The task is set for NbWMo2S8 (Pmm2). At which strain along [100] under uniaxial stress does its density come to 5.891 g/cm³, within 0.006 g/cm³? Calculations with GFN1-xTB in tblite 0.8.0 are used to answer this. Runs are possible only at -3, -2, -1 and 0 %.

The starting point is 0 %. There, 5.851 g/cm³ is found.

The present value is too low. The side to search is set by a known relation: stretching a crystal usually lowers its density. Accordingly -2 % is used. It yields 5.929 g/cm³.

By a linear estimate, about -1.0 % is needed. This is rounded to -1 %. There, 5.890 g/cm³ is obtained.

The result is close enough to 5.891 g/cm³, and the search is complete.